Finding a crystal with the wanted Debye temperature among crystals that contain manganese

Among 9 crystals that contain manganese, we look for a Debye temperature of 333 K, within 10 K. One candidate at a time, PET-OMat-S calculations in UPET 0.3.1 give the Debye temperature. For each candidate, we already know the volume per atom from previous calculations. The table collects these values.

| candidate | structure | volume per atom (Å³) |
|---|---|---|
| Mn4GaCo2Si | P-4m2 | 11.51 |
| MnFeCoNi9 | P4mm | 11.04 |
| MnFe6Ge | P4/mmm | 11.51 |
| MnFeSe2 | P-3m1 | 16.19 |
| MnCrCd2Pt2 | Cm | 21.23 |
| MnCoTe2 | P-3m1 | 19.95 |
| MnCo2Si | Heusler | 11.16 |
| Mn3Ni3Ge2 | Amm2 | 11.82 |
| MnNi6Sn | Fm-3m | 12.13 |

For crystals that contain manganese, earlier results link a larger volume per atom to a lower Debye temperature in most cases, and we pick candidates accordingly.

Our first calculation, for Mn3Ni3Ge2, yields 385 K. We need a lower result, so we take MnNi6Sn, with a larger volume per atom of 12.13 Å³. The calculation gives 420 K. The result for MnNi6Sn runs against the rule of thumb, so other factors besides the volume per atom play a part. Since the value is too high, we try MnFeSe2, which has a larger volume per atom (16.19 Å³). It gives 335 K. This is the crystal we look for, and no further candidates are needed.